Value of the strain along [0001] under uniaxial stress for a chosen band gap in SiSnC2 (P6_3mc)

Calculations with B3LYP in VASP are used to find the strain along [0001] under uniaxial stress that brings the band gap of SiSnC2 (P6_3mc) to 2.614 eV, within 0.005 eV. The crystal structures were relaxed with PBE beforehand. Calculations are available only at the following settings: -1.5, -1, -0.5 and 0 %.

The run at 0 % comes first and gives 2.516 eV. Since the first run sat at the edge of the available settings and fell short, the next run uses -0.5 % from the remaining side. The result is 2.552 eV. By a linear estimate, the target lies at about -1.36 %. The next run uses the nearest available setting, -1.5 %, and gives 2.616 eV. This is within the tolerance, which ends the search after three runs.